The task is to find, among 15 crystals that contain ruthenium, a crystal whose density is 12.1 g/cm³ within 0.4 g/cm³. Each candidate is computed in turn with r2SCAN in VASP 6.6.1. The mean atomic mass of each candidate is already known and listed below.

```
candidate	structure	mean atomic mass (u)
LaRu4Sb12	Im-3	117.90
Ti2FeRuO6	Cm	34.86
RuWN2	Cc	78.23
Ti3Cu2Ru	Pmmn	61.96
RhRu	C2/m	101.99
Al8CuRuMo2	Pmm2	47.70
PtRu3	Imm2	124.57
SrCaRu2O6	I-42m	42.58
RuPbO3	P6_3/mmc	71.25
AlRu	R-3m	64.03
CoNiRuSi6	I4mm	43.02
RuRe	WC type	143.64
Co4RuSi10	C2/m	41.18
TiCuRuW	P4mm	99.08
Al3Ru2	P-3m1	56.62
```

Among crystals that contain ruthenium, earlier results show that the density is mostly higher where the mean atomic mass is higher. This rule guides the search.

Starting with RuPbO3, the calculation gives a density of 9.4 g/cm³.

Too low, then. Next is RhRu, whose mean atomic mass of 101.99 u is higher, and it yields 12.4 g/cm³.

Since this crystal meets the target, the search is complete after two runs.